## Selecting one of the crystals that contain germanium by its mean nearest-neighbour distance

To find which of 14 crystals that contain germanium has a mean nearest-neighbour distance of 2.575 Å within 0.020 Å, candidates are calculated one at a time with GFN1-xTB in tblite.

Already available for all candidates is the mean atomic mass, listed here:

```
candidate  structure  mean atomic mass (u)
Ge3Sn2          R-3m                 91.06
Ge3Sn4C        P-43m                 88.09
Si3Ge9Sn4         Cm                 75.80
Si5GeSn2          Pm                 56.31
Si3GeSnC3         Cm                 38.95
Si3GeSn4         R3m                 78.97
Si4Ge7Sn        P3m1                 61.62
Si3GeSn2          Cm                 65.72
Si9Ge2Sn        Fmm2                 43.06
Si4Ge4PbC        R3m                 62.21
GeSn            P3m1                 95.67
Si14GeSn       P-4m2                 36.53
Si3Ge6Sn5        R3m                 79.54
Ge5PbC2         P3m1                 74.30
```

Earlier results for crystals that contain germanium show that those with a higher mean atomic mass mostly have a larger mean nearest-neighbour distance. This guides the choice of the next candidate.

Starting with Si3GeSn2, the mean nearest-neighbour distance comes out at 2.472 Å. That is too low, so a crystal with a higher mean atomic mass comes next: Si3GeSn4, whose mean atomic mass is 78.97 u. It gives 2.586 Å. With this result the target is met, and the search among the crystals is complete.